At which biaxial strain in the (001) plane does the effective hole mass of Ge4TeSe2S (Pm) reach 0.38 mₑ, within 0.01 mₑ? We answer this with PBEsol calculations in SIESTA 5.4.2. All crystal structures had been relaxed with rev-vdW-DF2 before these calculations. Calculations exist for -1, 0, +1 and +2 % and for no other settings.

At 0 %, the first run gives 0.31 mₑ. The result is below the target. A single run cannot tell the direction, so the next one is at +2 %. It gives 0.47 mₑ. The linear estimate is about +0.9 %. We use +1 %, the nearest setting, and obtain 0.38 mₑ. The result meets the tolerance. We stop here.

The runs appear below in the order in which they were done.

```
strain (%)  hole mass (mₑ)
0                     0.31
2                     0.47
1                     0.38
```